The strain along a shortest lattice vector under uniaxial stress at which WMo3S8 (single layer) attains an electron affinity of 4.46 eV, within 0.01 eV, is sought through calculations with r2SCAN in GPAW 26.7.0. Results are available solely for 0, +1.5, +3 and +4.5 %.

Initially, at 0 %, the value is 4.36 eV. The next run uses +1.5 % and gives 4.46 eV. It lies on the only remaining side, because the first run, at an extreme setting, was too low. This is within the tolerance of the target, and the search ends.